Task: find the pressure at which the mean nearest-neighbour distance of Mg (hcp) reaches 3.0349 Å, within 0.0060 Å. Each trial is an r2SCAN calculation in VASP 6.6.1. The settings that can be run are 0, 1.5, 3 and 6 GPa, and nothing in between.

A first calculation at 0 GPa yields 3.1570 Å. So far the result is too high, and it is known that pressure usually brings the atoms closer together. The search therefore continues with 3 GPa and obtains 3.0880 Å. Next, a linear estimate from the last two runs gives about 5.3 GPa, so the run is made at 6 GPa. It gives 3.0342 Å. Since this is within the tolerance, no further runs are needed. In total the search took three runs.